### Target mean nearest-neighbour distance of Ti3Al11W2 (P4mm): scan over strain along [110] under uniaxial stress

The question was at which strain along [110] under uniaxial stress the mean nearest-neighbour distance of Ti3Al11W2 (P4mm) would come to 2.675 Å, with a tolerance of 0.003 Å. Calculations with PBEsol in VASP were used to answer it. Runs could be carried out only at -2.4, -1.6, -0.8 and 0 %.

The search began with a run at -2.4 % and a result of 2.652 Å. The result was too low, and it is known that stretching a crystal usually moves its atoms apart. The search therefore moved to -0.8 %, which gave 2.695 Å. The last two runs, joined by a straight line, pointed to about -1.54 %. The next run was therefore made at -1.6 %, the nearest available setting, and gave 2.674 Å. That result was close enough to 2.675 Å, so the search stopped after three runs.